A search through crystals of three elements for a specific effective hole mass

The question is which of 14 crystals of three elements has an effective hole mass of 1.13 mₑ, within 0.07 mₑ. The effective hole mass is calculated with PBE in GPAW, one candidate at a time. Here are the minimum direct gaps of the candidates, taken from calculations done before:

```
candidate  structure  minimum direct gap (eV)
Al2PN         Pmc2_1                      0.7
Al4BiSb3       P-4m2                      0.8
ScInO3           R-3                      3.3
SrMoO4        I4_1/a                      3.6
ScAlSb2          R3m                      1.3
GeSnC14         Amm2                      1.9
HfSiO4        I4_1md                      3.2
PtSnSe4         Imma                      0.4
AgBS2          I-42d                      2.2
GeSnN2        P2_1/c                      1.6
Mg3PbF8         Cmmm                      3.8
Li4CdP2         R-3m                      1.4
TiSi3O8         Immm                      1.8
NaLiC2          Imm2                      3.5
```

For crystals of three elements, previous results suggest that the minimum direct gap and the effective hole mass tend to rise together. So a candidate with a larger minimum direct gap is likely to have a larger effective hole mass as well.

First up is GeSnN2, with an effective hole mass of 0.69 mₑ.

The result is below the target, so I moved to a crystal with a larger minimum direct gap, namely AgBS2 (2.2 eV). That gives 0.78 mₑ.

That is too low, so the next candidate should have a larger minimum direct gap: HfSiO4, with 3.2 eV. It gives 1.83 mₑ.

Result after three runs: no crystal found. What we computed and the rule behind the search both point to a minimum direct gap between 2.2 eV and 3.2 eV for the crystal we are after. Every untried candidate falls outside that range. The closest was AgBS2, at 0.78 mₑ.